Target: a maximum zone-centre phonon frequency without LO shift of 325.5 cm⁻¹, within 20.0 cm⁻¹, among 12 crystals that contain silicon. Each candidate is calculated in turn with PET-OMAD-S in UPET. From earlier calculations, the mean nearest-neighbour distance of each candidate is:

```
candidate,structure,mean nearest-neighbour distance (Å)
HfTaSi4,Amm2,2.536
Si3Ge3N8,Cc,1.762
Na6SiTe,Pmmm,2.912
HfSi2SnC2,Imm2,2.107
Ir3Si2,P-3m1,2.413
ZnRu2Si,P4/mmm,2.514
W3Si5Ge,Cm,2.598
Si7Ge3Sn4,R3m,2.468
La2Y2Si3,P-6m2,2.765
Si7PbC8,R3m,1.901
TaWSi2Ge2,Cmmm,2.672
TiNbSiC,R3m,2.272
```

For crystals that contain silicon, earlier results link a larger mean nearest-neighbour distance to a lower maximum zone-centre phonon frequency without LO shift in most cases. The choice of candidates follows that trend.

Si7PbC8 was calculated first and gives 892.2 cm⁻¹. With the result too high, the search moves to TaWSi2Ge2, whose mean nearest-neighbour distance is 2.672 Å, a larger value. It yields 350.6 cm⁻¹. Drawing a straight line through the last two points places the target near a mean nearest-neighbour distance of 2.708 Å. La2Y2Si3 (2.765 Å) is nearest among those left and gives 307.7 cm⁻¹. That matches the target of 325.5 cm⁻¹, and the search ends after three runs.